Which thickness of a film with (100) faces gives NbReSi4 (C2/m) a work function of 4.802 eV, within 0.030 eV? Each run is a PBE calculation in VASP. Only the settings 4, 7.9, 11.9 and 15.9 Å are open for runs.

Initial setting 15.9 Å gives 5.085 eV. With the first run at one end of the range and its value too high, there is only one direction left to search. 7.9 Å comes next and yields 4.812 eV. Within tolerance at 7.9 Å (4.812 eV). Total: two runs.